**Adjusting biaxial strain in the (001) plane to reach a target band gap in Si9Ge (I-4)**

Target for this search: a band gap of 0.18 eV for Si9Ge (I-4), within 0.01 eV, set by choosing the biaxial strain in the (001) plane. The runs are done with PBEsol in ABINIT 10.8.3. At present, the calculations can be carried out at -2.4, -1.6, -0.8 and 0 % only.

The search begins at 0 %, which gives 0.47 eV. Starting from an end setting gave a result that is too high. The search therefore proceeds in the one direction left open, to -0.8 %, where the result is 0.37 eV. Following a linear estimate from the last two results, the target lies near -2.32 %, so the next run is at -2.4 %. It gives 0.18 eV. This lies within the tolerance, so the search ends here.